The biaxial strain in the (100) plane is sought at which Si5Ge (C2/m) has a mean nearest-neighbour distance of 2.386 Å, with a tolerance of 0.001 Å. Calculations with Tersoff in LAMMPS 22 Jul 2025 decide the question. The set of permitted settings is restricted to 0, +1.2, +2.4 and +3.6 %.

The search begins at +1.2 %, where the value obtained is 2.370 Å.

It is known that stretching a crystal usually moves its atoms apart. With the present value too low, the next run uses +3.6 % and gives 2.386 Å.

The result lies within the tolerance, so the search ends here.